Target effective hole mass in crystals of three elements

Using WC in GPAW, the effective hole mass is calculated for candidates from 14 crystals of three elements in turn until one lies within 0.060 mₑ of 0.364 mₑ. The calculations use geometries relaxed earlier with PBE. The table lists the band gap of each candidate, taken from earlier calculations.

```
candidate         band gap (eV)
SnSiO4 (C222_1)             2.9
TiSnSe4 (I-4)               0.5
BaTiO3 (R3m)                2.6
CaTiO3 (R3m)                2.4
ScNbO4 (P-4m2)              1.9
Si3CO8 (C2/m)               3.2
CsCu3S2 (P-3m1)             1.7
Mg4Te3Se (P3m1)             1.9
TiSiO4 (P-42_1m)            1.6
ZrSn3S8 (R-3m)              0.5
Pb4Te3Se (P3m1)             0.9
NbBiO4 (Cmmm)               1.4
Tl3SbS4 (I-43m)             1.3
NbBiO4 (P-4m2)              0.4
```

Earlier results for crystals of three elements show that those with a larger band gap mostly have a larger effective hole mass. This guides the choice of the next candidate.

The first calculation, for CsCu3S2, yields an effective hole mass of 0.731 mₑ.

To bring the value down, NbBiO4 (Cmmm) is calculated next, with a smaller band gap of 1.4 eV. It yields 0.371 mₑ.

With this result the target of 0.364 mₑ is met, and the search stops after two runs.